**The strain along [0001] under uniaxial stress at which Zn2TeSe (R3m) attains a prescribed minimum direct gap**

The minimum direct gap of Zn2TeSe (R3m) is to be brought to 0.964 eV, within 0.007 eV, by choosing the strain along [0001] under uniaxial stress. Calculations use r2SCAN in VASP. Only the settings 0, +1, +2 and +3 % are available for calculation.

The search starts at +3 %, which gives 0.907 eV.

A value that is too low at the end of the range leaves only one direction open. This was the case for the first run. The next run used +1 %. The calculation gave 1.010 eV.

Drawing a straight line through the last two runs gives about +1.9 %. At +2 %, the nearest available setting, the result is 0.965 eV.

The target is met within the tolerance. The search ends with this run.